Among 10 crystals that contain selenium, the question is which has a volume per atom of 22.065 Å³, within 0.500 Å³. To answer it, candidates are calculated in turn with PBEsol in GPAW. The following table gives the known mean atomic mass of every candidate.

| candidate | structure | mean atomic mass (u) |
|---|---|---|
| Sn2Pb3Se5 | C2/m | 125 |
| Pb4Se3S | I4/mmm | 137 |
| Ti2FeSe2S2 | C2/m | 53 |
| Sc3BiSe2O4 | Amm2 | 57 |
| Zn4TeSeS2 | P3m1 | 67 |
| GeBi2Te2Se2 | I-4m2 | 129 |
| Ca3SeO2 | P-3m1 | 39 |
| Mn2TeSe | P-6m2 | 79 |
| Cd4SeS3 | Pm-3m | 78 |
| Nb2Pd3Se8 | Pbam | 87 |

Within crystals that contain selenium, the volume per atom has mostly been larger where the mean atomic mass is higher, according to earlier results. This rule, limited to crystals that contain selenium, steers the choice of candidates. The first calculation, for GeBi2Te2Se2, gives a volume per atom of 30.072 Å³. Because this is too high, we try Mn2TeSe, which has a lower mean atomic mass (79 u), and obtain 19.478 Å³. Joining the last two results by a straight line, the target falls at a mean atomic mass of roughly 91 u. Among those left, Nb2Pd3Se8 with 87 u is nearest, and its result is 22.070 Å³. The search ends with this crystal, after three runs.